# Target volume per atom of GaW3N (Pm-3m): determination of the strain along [001] under uniaxial stress

The strain along [001] under uniaxial stress is sought at which GaW3N (Pm-3m) has a volume per atom of 13.530 Å³ within 0.010 Å³. Each run is a PBEsol calculation in VASP. The accessible settings are limited to -3.6, -2.4, -1.2 and 0 %.

First run: 0 %, with 13.620 Å³. So far the value is too high, and stretching a crystal usually gives it more volume. This points to -2.4 %, which gives 13.430 Å³. A linear estimate from the last two runs puts the target near -1.1 %. The closest setting available is -1.2 %, which gives 13.525 Å³. This meets the target within the tolerance, and no further runs are needed.

The following table collects each run described, in chronological order.

| strain (%) | volume per atom (Å³) |
|---|---|
| 0 | 13.620 |
| -2.4 | 13.430 |
| -1.2 | 13.525 |